We sought the strain along [11-20] under uniaxial stress at which the band gap of LiNbO3 (R3c) reached 6.06 eV to within 0.01 eV, using PBE0@PBE calculations in GPAW. Structural relaxation had been done separately, with PBEsol. The available runs covered -3, -2, -1 and 0 % and no other settings.

The search began at 0 %, with a result of 6.16 eV. Because the first run, at an extreme setting, already gave a value that was too high, the search could only move in one direction. -1 % came next and gave 6.13 eV. Following a straight line through the previous two runs to about -3.3 %, we ran at the nearest setting, -3 %, and obtained 6.07 eV. It was within the tolerance, so the search stopped there.